The task is to find, among 10 crystals of space group R3c, one whose formation energy is -1.108 eV/atom within 0.070 eV/atom. Candidates are calculated one by one with PBEsol, using VASP.

Values of the volume per atom, known from earlier calculations, are available for all candidates and are gathered below.

| candidate | volume per atom (Å³) |
|---|---|
| HfNiO3 | 10.881 |
| GaInS3 | 19.852 |
| NaVS3 | 18.880 |
| TiMnO3 | 10.392 |
| FeRuO3 | 9.750 |
| NaNbS3 | 20.972 |
| ZnSnO3 | 11.316 |
| RuBiO3 | 11.787 |
| K3NbSe4 | 31.424 |
| NaTaS3 | 20.738 |

Previous results for crystals of space group R3c indicate that a larger volume per atom mostly comes with a higher formation energy. Candidates are chosen with this in mind.

We begin with NaTaS3, which gives -0.949 eV/atom. Since the value exceeds the target, the search moves to NaVS3, whose volume per atom of 18.880 Å³ is smaller. Its result is -0.748 eV/atom. The result for NaVS3 moved away from the target, against the rule of thumb, so the volume per atom is evidently not all that counts. The search therefore continues. With the last value too high, RuBiO3 is taken next, as its volume per atom (11.787 Å³) is smaller. The calculation yields -1.036 eV/atom. According to a straight line through the two most recent results, the target corresponds to a volume per atom of about 10.014 Å³. Of the crystals not yet calculated, FeRuO3, with 9.750 Å³, lies nearest, and it gives -1.073 eV/atom. With this result inside the tolerance, the search among the crystals stops here.